**Tuning the minimum direct gap of Sc2Al2InN5 (Immm) by strain along [100] under uniaxial stress**

This search concerned the strain along [100] under uniaxial stress needed for Sc2Al2InN5 (Immm) to reach a minimum direct gap of 2.246 eV, within 0.020 eV. The minimum direct gap was calculated with r2SCAN, using VASP 6.6.1. Only the settings -3, -1.5, 0, +1.5 and +3 % were available for the runs.

Starting at 0 %, the first result was 2.029 eV.

The value was too low. Since one run alone did not show which way to go, a second run followed at −1.5 %, giving 1.898 eV.

Drawing a straight line through the last two results placed the target near +2.5 %. The closest setting available was +3 %, and it gave 2.234 eV.

This was within the tolerance, and the search ended there.